## Hg6Si2O7 (C2/m): adjusting the biaxial strain in the (010) plane to match a given minimum direct gap

In this exercise we ask at which biaxial strain in the (010) plane the minimum direct gap of Hg6Si2O7 (C2/m) reaches 1.48 eV, within 0.03 eV. We answer it with PBEsol calculations in Quantum ESPRESSO. The available settings are limited to -2, -1, 0, +1 and +2 %.

As a starting point we take 0 %, which gives 1.65 eV. We are above the target and need a second point to find the direction. At +2 %, the result is 1.27 eV. The last two runs define a straight line that meets the target at around +0.9 %. At +1 %, the closest setting, we get 1.48 eV. That is close enough to the target of 1.48 eV, and we can stop.

All of the runs so far are collected in the following table, listed in the order they were made.

| strain (%) | minimum direct gap (eV) |
|---|---|
| 0 | 1.65 |
| 2 | 1.27 |
| 1 | 1.48 |